Which of 12 crystals of four elements has an effective electron mass of 0.12 mₑ, within 0.02 mₑ? I calculated the effective electron mass with r2SCAN in VASP, one candidate at a time. All structures were first relaxed with r2SCAN+rVV10, and the calculations start from those. I started from earlier calculations, which provide the band gap of every candidate, as listed below.

\begin{tabular}{lr}
\hline
candidate & band gap (eV) \\
\hline
TaPb2BiO6 (Pmm2) & 1.579 \\
GeSnBi4Te8 (C2/m) & 0.738 \\
Ge2Sn2Se3S (Pm) & 0.731 \\
Pb4Bi4Te5Se5 (Pm) & 0.874 \\
GeBi3SbS7 (P3m1) & 0.849 \\
W4Te3Se4S (Pm) & 1.000 \\
GeBi3SbSe7 (P3m1) & 0.531 \\
Mg2ZnGe3O6 (Pm) & 1.387 \\
SnBiSbTe4 (C2/m) & 0.558 \\
GaBAsP (R3m) & 0.941 \\
CdGePb2O4 (I4mm) & 0.690 \\
Pb4Sb2Te2S5 (R-3m) & 0.466 \\
\hline
\end{tabular}

In earlier results for crystals of four elements, a larger band gap is mostly paired with a larger effective electron mass. I used that pattern to decide which candidate to try.

1. I began with GeSnBi4Te8 and got 0.15 mₑ.
2. The value is too high, so the next candidate has a smaller band gap: Ge2Sn2Se3S, at 0.731 eV, giving 0.38 mₑ.
3. Against the rule of thumb, the result for Ge2Sn2Se3S drifted away from the target. The band gap alone does not decide, and I went on. Since the value is too high, I chose GeBi3SbSe7, with a band gap of 0.531 eV, which is smaller. The result is 0.18 mₑ.
4. Drawing a straight line through the last two results, I expect the target near a band gap of 0.471 eV. The closest candidate left is Pb4Sb2Te2S5, at 0.466 eV, which gives 0.13 mₑ.

This is the crystal I was looking for, and the search ends after four runs.